Calculations with PBE+D3(BJ) in VASP 6.6.1 serve to find the biaxial strain in the (0001) plane at which the volume per atom of HfTi4Se10 (P-3m1) equals 20.580 Å³ within 0.080 Å³. Runs could be performed at -2.4, -1.2, 0, +1.2 and +2.4 % and at no other settings.

The initial run at 0 % yields 21.205 Å³. The result is too high, and because stretching a crystal usually gives it more volume, the search moves to -2.4 %, where the value is 20.433 Å³. Since the target falls between the results at -2.4 % and 0 %, the next run is at -1.2 %, which gives 20.814 Å³. The search ends without a match. The settings -2.4 % and -1.2 % are neighbours whose results bracket the target of 20.580 Å³, though both miss the tolerance. The closest result is that of -2.4 %, at 20.433 Å³, and a linear estimate puts the target at about -1.9 %.